## Finding the right strain along [010] under uniaxial stress for the band gap of Li4CrMoO8 (Amm2)

Our aim was to tune the strain along [010] under uniaxial stress until the band gap of Li4CrMoO8 (Amm2) came within 0.004 eV of 2.752 eV. All runs were done in Quantum ESPRESSO 7.5 with PBEsol. The calculations could be done at -2.4, -1.6, -0.8 and 0 % only.

The run at 0 % comes out at 2.770 eV.
The value from the first run, at the extreme setting, was too high. With only one direction left to go, we moved on to -0.8 %. This run gave 2.749 eV.
That lies within the tolerance of the target, so no more runs are needed.
Between the runs we made, exactly 2.752 eV should be reached near -0.686 %.